Which biaxial strain in the (100) plane brings the effective hole mass of K2Hg3Ge2S8 (C2) to 0.969 mₑ? We accept results within 0.005 mₑ. Each run is done with GPAW at the GLLB-SC level. Before these calculations, all structures had been relaxed with r2SCAN. Runs can be done at -1, -0.5, 0, +0.5 and +1 % and nowhere else. Any answer has to come from one of these settings.

At -0.5 %, the first calculation gives 0.926 mₑ. Too low so far. We do not yet know which way to move, so we test -1 %. This gives 0.904 mₑ. The last two runs suggest, by a straight line, a setting of about +0.48 %. The closest we can use is +0.5 %. It gives 0.968 mₑ. This matches 0.969 mₑ within the tolerance. No further runs are needed.